**Finding the share of Te replaced by S that gives CdTe (zinc blende) a chosen density**

At which share of Te replaced by S does the density of CdTe (zinc blende) come to 4.7 g/cm³? The tolerance is 0.1 g/cm³. To answer this, I ran RPBE+D3 calculations in GPAW. Results can be computed for 0, 25, 50, 75 and 100 %, but not for any other setting.

A first run is made at 75 %. It gives 5.1 g/cm³.

This value is too high. One run does not show which way to go. So a second run is made at 50 %. It gives 5.3 g/cm³.

The last change took the value further from the target. The next setting, 100 %, lies in the opposite direction. It gives 4.7 g/cm³.

This result is within the tolerance of the target. The search ends here.